### Adjustment of biaxial strain in the (0001) plane to reach a prescribed density for Si3N4 (P6_3/m)

At which biaxial strain in the (0001) plane does the density of Si3N4 (P6_3/m) come to 3.239 g/cm³, within 0.006 g/cm³? This is answered by r2SCAN calculations carried out in the unnamed code. Calculations can be carried out only at -2.4, -1.6, -0.8 and 0 %.

A first run is made at 0 %, giving 3.201 g/cm³. It is known that stretching a crystal usually lowers its density. With the current value too low, −0.8 % was therefore chosen next, and 3.242 g/cm³ was obtained. This is within the tolerance, and the search ends. Interpolation between the runs places exactly 3.239 g/cm³ at about −0.741 %.